Which of 11 crystals of space group Imm2 has an effective hole mass of 0.402 mₑ, within 0.050 mₑ? We calculate the effective hole mass one candidate at a time with PBE in GPAW 26.7.0.

The table below lists the minimum direct gap for each candidate, taken from earlier calculations.

```
candidate	minimum direct gap (eV)
Na2Sb2SeO3	1.3
Ge3SnSe2S2	0.5
ZrTi2GeO8	1.5
HfAl2PbO6	3.3
SnPb4Te4Se	0.4
GaIn2AsP2	0.3
Si2SnC3	1.2
Pb3TeSeS	0.4
Sc2GaIn2Sb5	0.6
In2BAsP2	0.5
Zn4HgTe5	0.6
```

For crystals of space group Imm2, earlier results link a larger minimum direct gap mostly to a larger effective hole mass. We pick candidates with this in mind.

1. A first calculation for Na2Sb2SeO3 yields 0.778 mₑ.
2. We need a smaller minimum direct gap and take Sc2GaIn2Sb5, with 0.6 eV. It returns 0.435 mₑ.

That matches the target 0.402 mₑ within the tolerance, and the search stops at this crystal after two runs.